**Locating the pressure at which YZn (CsCl type) reached the desired lattice parameter a**

Calculations with PBE in VASP were made to find at which pressure the lattice parameter a of YZn (CsCl type) would come to 3.511 Å, with a tolerance of 0.005 Å. Only the settings 0, 2, 4 and 6 GPa were open to calculation.

A first run was made at 0 GPa. It gave 3.578 Å. So far the result had been too high. It is known that pressure usually shortens the lattice parameters. The search therefore moved to 2 GPa, and this gave 3.541 Å. A straight line through the last two runs reached the target at about 3.6 GPa. The nearest available setting was 4 GPa, which gave 3.508 Å. Since the value was within the tolerance, the search concluded, having required three runs in all.